## Computational screening of crystals of space group P1 by band gap

Using Quantum ESPRESSO with PBEsol, band gap is calculated candidate by candidate to find which of 14 crystals of space group P1 reaches 1.39 eV within 0.10 eV. Prior to these calculations, the geometries were relaxed using PBE.

For every candidate, mean atomic mass is known in advance:

| candidate | mean atomic mass (u) |
|---|---|
| AlGa3InN5 | 42.1 |
| ScAlGa4In2O12 | 38.6 |
| HfSi4PbN8 | 43.6 |
| Al5Ga7C3 | 43.9 |
| NiRuSiGe | 65.1 |
| ZrHfTi2O8 | 41.1 |
| Cs2NaLiSiO4 | 43.1 |
| Ca4Zr4S11O | 44.7 |
| ZrNbSi2O8 | 30.7 |
| TiSi2GeN4O2 | 26.5 |
| ScAlGaInN4 | 39.1 |
| AlGaIn3Sb5 | 105.0 |
| ScAl2InN4 | 33.7 |
| Ca4Zr4S7O5 | 41.5 |

Among crystals of space group P1, a higher mean atomic mass has mostly gone with a smaller band gap in earlier results. The choice of candidates follows this trend.

Starting with AlGaIn3Sb5 yields 0.00 eV.

Since the value is too low, NiRuSiGe is tried next, having a lower mean atomic mass of 65.1 u. It yields 0.00 eV.

A lower mean atomic mass is needed, and ZrHfTi2O8 (41.1 u) is calculated next, returning 2.56 eV.

The linear estimate for mean atomic mass is about 52.1 u. Of the remaining candidates, Ca4Zr4S11O (44.7 u) is nearest and returns 1.29 eV.

Matching the target of 1.39 eV, this crystal is the one sought, found after four runs.